**Crystals with the rock-salt structure with a chosen elastic constant C12**

Search among 9 crystals with the rock-salt structure for an elastic constant C12 of 25.36 GPa, within 4.00 GPa. Each elastic constant C12 is calculated separately, with vdW-DF-cx in SIESTA.

Each candidate has a known mean nearest-neighbour distance from earlier work. The values are these:

```
candidate  mean nearest-neighbour distance (Å)
NaBr                                      3.00
NbN                                       2.20
SnTe                                      3.18
ZrN                                       2.29
CaS                                       2.83
LuS                                       2.67
PbS                                       2.98
ScN                                       2.24
InAs                                      2.85
```

In crystals with the rock-salt structure, the elastic constant C12 is mostly lower where the mean nearest-neighbour distance is larger. Earlier results show this, and we use it to choose.

1. Start with ZrN. Result: 112.83 GPa.
2. The last result is too high. So a crystal with a larger mean nearest-neighbour distance is next: InAs, with 2.85 Å. It gives 27.19 GPa.

This crystal matches the target 25.36 GPa. The search stops after two runs.